## Picking one crystal from crystals of space group P4mm by its density

Goal: find which of 14 crystals of space group P4mm has a density of 9.79 g/cm³, within 0.20 g/cm³. The density is calculated for one candidate at a time with MACE-MPA-0 in MACE 0.3.16. The mean atomic mass is already known for every candidate and is listed below.

```
candidate   mean atomic mass (u)
Mn2AlGaSn2                 74.00
WSiGe                      94.85
Ge2Sn2TeO                  87.71
BaTiO3                     46.64
CdCoIrSi                   97.91
NiPtSi2                    77.49
Al2CoCu                    44.11
NaHf2BiO6                  68.49
CoPdRu2Si8                 49.35
LiSnO3                     34.73
YAlInN3                    45.45
BaNi2AsP                   72.12
AlNi2Sb                    66.53
Fe3NiPt                    84.26
```

Earlier results for crystals of space group P4mm show that those with a higher mean atomic mass mostly have a higher density. This guides the choice.

A first calculation for LiSnO3 gives 4.18 g/cm³. To raise the result, the next crystal has a higher mean atomic mass: Fe3NiPt, at 84.26 u. Its calculation gives 11.02 g/cm³. Linear estimate from the last two results: a mean atomic mass of about 75.35 u. Next is Mn2AlGaSn2 (74.00 u), the closest left, with 6.89 g/cm³. Following a straight line through the last two results, a mean atomic mass of about 81.20 u should fit. NiPtSi2, with 77.49 u, is the nearest remaining and gives 9.79 g/cm³. Found after four runs: this crystal is within the tolerance of the target value.